At what pressure does the change in volume per atom of Bi2SO2 (Pnnm) reach -4.3 %, within 0.4 %? Calculations with AM05 in VASP answer this question. Only the settings 4, 8, 12 and 16 GPa can be computed.

We begin at 12 GPa. The result is -9.9 %.

The value falls short of the target. To learn the direction, we try 4 GPa, which gives -4.1 %.

The tolerance is satisfied. The search therefore ends.

By interpolation, a value of precisely -4.3 % corresponds to about 4.28 GPa.